Lattice parameter a of CuBiAsCl (R3m) against pressure, aiming for a target value

We want the pressure that brings the lattice parameter a of CuBiAsCl (R3m) to 3.699 Å, give or take 0.008 Å. Calculations with MACE-MPA-0+D3(BJ), run in MACE, are used to find it. The set-up allows 0, 1, 2, 3 and 4 GPa only, so any answer has to come from one of these.

Starting at 2 GPa, the result is 3.744 Å. Because pressure usually shortens the lattice parameters, and the current value is too high, 4 GPa is the setting to try next. It gives 3.663 Å.

The last two runs, joined by a straight line, point to roughly 3.1 GPa. Running at 3 GPa, the nearest available, gives 3.702 Å. That is near enough to 3.699 Å. Search finished after three runs.